### Finding the biaxial strain in the (001) plane at which WMo (CsCl type) reaches a target volume per atom

In this exercise, we look for the biaxial strain in the (001) plane at which WMo (CsCl type) has a volume per atom of 16.07 Å³, to within 0.02 Å³. The calculations use PBE in Quantum ESPRESSO. The available runs cover -0.75, 0, +0.75 and +1.5 %, and no other settings.

The first run, at 0 %, gives 15.91 Å³.

So far the value is too low. Since stretching a crystal usually gives it more volume, the next run uses +1.5 %, which gives 16.23 Å³.

A linear estimate based on the last two runs points to about +0.75 %. We take the nearest available setting, +0.75 %, which gives 16.07 Å³.

That is close enough to the target of 16.07 Å³, and we stop after three runs.

Here are all of these runs together, in the order we carried them out.

```json
[
  {"strain (%)": 0, "volume per atom (Å³)": 15.91},
  {"strain (%)": 1.5, "volume per atom (Å³)": 16.23},
  {"strain (%)": 0.75, "volume per atom (Å³)": 16.07}
]
```